### Finding a crystal of the right Debye temperature among crystals with the cubic perovskite structure

We search 9 crystals with the cubic perovskite structure for a Debye temperature of 440.31 K, within 10.00 K, calculating one candidate at a time with PET-OMat-S in UPET.

Each candidate has already had its mean nearest-neighbour distance calculated, and these earlier results are summarised below.

\begin{tabular}{lr}
\hline
candidate & mean nearest-neighbour distance (Å) \\
\hline
TlBiO3 & 2.3404 \\
YVO3 & 2.1060 \\
RbHgBr3 & 3.0580 \\
CaTlF3 & 2.4426 \\
TaAgO3 & 2.1642 \\
CsPbCl3 & 3.1047 \\
SrZrO3 & 2.2596 \\
SmAgO3 & 2.1947 \\
KNiF3 & 2.2025 \\
\hline
\end{tabular}

Earlier results for crystals with the cubic perovskite structure show that those with a larger mean nearest-neighbour distance mostly have a lower Debye temperature, and we use this to guide the choice of the next candidate. CsPbCl3 is calculated first, and its Debye temperature is 153.45 K. The result is too low, so we pick TlBiO3, which has a smaller mean nearest-neighbour distance of 2.3404 Å. Its calculation gives 302.11 K. The value is too low. A smaller mean nearest-neighbour distance should help, so we take YVO3, whose mean nearest-neighbour distance is 2.1060 Å, and obtain 488.73 K. A linear estimate based on the last two results gives a mean nearest-neighbour distance of about 2.1668 Å, and TaAgO3, with 2.1642 Å, is closest among the remaining candidates. Its result is 438.85 K. This is the crystal we were looking for, so the search ends here after four runs.